### The band gap of Ga2In2Se3S (P3m1) as a function of strain along [1-100] under uniaxial stress

We want to find the strain along [1-100] under uniaxial stress at which the band gap of Ga2In2Se3S (P3m1) comes to 0.342 eV, to within 0.006 eV, and use PBE+D4 calculations in CP2K 2026.2 for this purpose. These calculations start from structures relaxed with PBE+D3(BJ), not with the method used for the properties themselves. The calculations can only be run at the following settings: 0, +0.5, +1 and +1.5 %.

We start at +1 % and obtain 0.325 eV. This value lies below the target. One run alone does not tell us in which direction to go, so we try 0 % next and obtain 0.386 eV. From a straight line through the two latest points, the target should lie near +0.72 %. The closest setting available, +0.5 %, yields 0.356 eV. At this point the target of 0.342 eV is bracketed by the neighbouring settings +0.5 % and +1 %, yet both results still miss the tolerance. The closest result belongs to +0.5 %, namely 0.356 eV. If we join the two results by a straight line, it crosses the target at about +0.73 %.